We set out to find which pressure gives Al4Ni (C2/m) a density of 4.07 g/cm³, within 0.02 g/cm³, by calculating with LDA in VASP. Only certain settings are open to the calculations here, namely 0, 5, 10 and 15 GPa.

Starting at 15 GPa, we obtain 4.37 g/cm³.

So far the value is too high. Since pressure raises the density, the next setting to try is 5 GPa, which gives 4.08 g/cm³. That is within the tolerance, so the search stops here.